The question is which of 9 crystals that contain hafnium reaches an effective electron mass of 0.271 mₑ, within 0.020 mₑ. We answer it by calculating one candidate after the other with revPBE in GPAW 26.7.0. The atomic positions and cell shapes come from an earlier relaxation with PBE. For each candidate, the table lists the minimum direct gap from earlier calculations.

| candidate | minimum direct gap (eV) |
|---|---|
| HfGeO4 (P-4m2) | 1.0 |
| HfGeO4 (P2_1/c) | 2.4 |
| HfTiS4 (P-4m2) | 0.4 |
| SrHfAl2O6 (R32) | 3.7 |
| Zr3HfS8 (P-4m2) | 0.8 |
| MgHfO3 (C2/m) | 4.1 |
| Ba4ZrHf2TiO12 (I4mm) | 2.8 |
| HfTiO4 (Pc) | 2.9 |
| HfSiC2 (P3m1) | 1.2 |

For crystals that contain hafnium, earlier results suggest that minimum direct gap and effective electron mass mostly rise together. A candidate with a larger minimum direct gap is therefore likely to have a larger effective electron mass, and we choose accordingly.

We begin with HfTiS4, for which the calculation gives 0.153 mₑ. We fall short of the target, so the next candidate is Zr3HfS8 (P-4m2), with a larger minimum direct gap of 0.8 eV. Its result is 0.197 mₑ. Joining the last two results by a straight line, we expect the target at a minimum direct gap near 1.5 eV. The closest remaining candidate is HfSiC2 (1.2 eV), which gives 0.746 mₑ. The last two results, joined by a straight line, reach the target at a minimum direct gap of roughly 0.9 eV. HfGeO4 (P-4m2), with 1.0 eV, is the nearest candidate left, and its result is 0.247 mₑ. With four runs completed, the search has found nothing, and it is worth seeing why it stops. The rule guiding the search, applied to the results so far, calls for a minimum direct gap between 1.0 eV and 1.2 eV when aiming at 0.271 mₑ. No untried candidate falls between those values. The closest we came was 0.247 mₑ, for HfGeO4 (P-4m2).